**Adjustment of the density of Al2Au (antifluorite) by variation of pressure**

This section determines the pressure required for Al2Au (antifluorite) to reach a density of 7.93 g/cm³ within 0.03 g/cm³. All runs were performed in the unnamed plane-wave code at the PBEsol level. Calculations are available only at 0, 2.5, 5, 7.5 and 10 GPa.

At 0 GPa, the first calculation yielded 7.70 g/cm³.

Because pressure raises the density, a result that is too low indicates on which side the next setting lies. 2.5 GPa was therefore run, giving 7.87 g/cm³.

The step was too small. A run further along, at 5 GPa, resulted in 8.02 g/cm³.

Neither 2.5 GPa nor 5 GPa gives a result within the tolerance of the target, although 7.93 g/cm³ lies between the two. No further settings are available between them. The best result is 7.87 g/cm³, obtained with 2.5 GPa, and the target corresponds to about 3.5 GPa on a straight line between the two results.